**Tuning the density of AlGa2InO6 (R3) through the biaxial strain in the (0001) plane**

To find the biaxial strain in the (0001) plane at which AlGa2InO6 (R3) attains a density of 6.01 g/cm³, within 0.01 g/cm³, we performed a series of PBE calculations with VASP 6.6.1. Since runs are possible only at -1, -0.5, 0, +0.5 and +1 %, the answer is restricted to these values.

Starting at -1 %, we obtain 6.09 g/cm³. It is known that stretching a crystal usually lowers its density. As the current result was too high, this pointed to 0 % as the next setting, and the run there gave 6.01 g/cm³. The result is thus within the tolerance, and the search concluded after two runs in total.